Target: a band gap of 0.871 eV, within 0.200 eV. Candidates: 12 crystals that contain magnesium. Method: PBE in FLEUR MaX-R8.1, one candidate at a time. The crystal structures were relaxed with PBEsol before these calculations. The table lists the mean atomic mass of each candidate. These values are already known.

| candidate | structure | mean atomic mass (u) |
|---|---|---|
| MgGeO3 | R-3 | 29.0 |
| KMgF3 | cubic perovskite | 24.1 |
| Mg3Ag5 | C222 | 76.5 |
| MgZnGeO3 | P3m1 | 35.1 |
| MgAg | R-3m | 66.1 |
| Mg4OF6 | P4_2/nmc | 20.7 |
| MgSc2Al | Heusler | 35.3 |
| MgS | NiAs type | 28.2 |
| MgSnO3 | cubic perovskite | 38.2 |
| MgPb3S4 | R-3m | 96.8 |
| MgTiPd2 | P4/mmm | 71.3 |
| LiMgAs | Pnma | 35.4 |

The search relies on a rule for crystals that contain magnesium. From earlier results, those with a higher mean atomic mass mostly show a smaller band gap. The search begins with LiMgAs, which gives 1.359 eV. This is too high. So a crystal with a higher mean atomic mass is next: MgSnO3, with 38.2 u. It gives 0.986 eV. This crystal meets the target of 0.871 eV. The search ends here.